### The density of states near the Fermi level of crystals of space group P-6m2: looking for a match

Which of 11 crystals of space group P-6m2 has a density of states near the Fermi level of 0.430 states/eV per atom, within 0.030 states/eV per atom? We calculate the density of states near the Fermi level with r2SCAN+D3(BJ) in VASP 6.6.1, one candidate at a time.

Here are the values of volume per atom for the candidates, known from earlier calculations.

```
candidate   volume per atom (Å³)
YTaSe4                     24.84
NbGaTe2Se2                 23.95
TaNbS4                     19.53
NbAlTe2Se2                 23.99
NbInTe2Se2                 25.58
NbTlTe2Se2                 25.73
ZrReTe2S2                  22.89
ReMoSe4                    20.50
VReTe2S2                   21.55
ReWTe2Se2                  22.45
PtWS4                      18.66
```

We can use what earlier results tell us about crystals of space group P-6m2. In these, the ones with a larger volume per atom mostly also have a higher density of states near the Fermi level, and this steers the search.

Our first calculation is for ReMoSe4, with a result of 0.603 states/eV per atom. That is too high, so next we take a crystal with a smaller volume per atom: TaNbS4, whose volume per atom is 19.53 Å³. It gives 0.824 states/eV per atom. With TaNbS4 we ended up further from the target, contrary to the rule of thumb. Clearly volume per atom does not decide everything, and we continue. We are too high, which points to a crystal with a smaller volume per atom. With 18.66 Å³, PtWS4 fits, and it gives 0.436 states/eV per atom. PtWS4 comes out at 0.436 states/eV per atom, which meets the target, so we can stop here after three runs.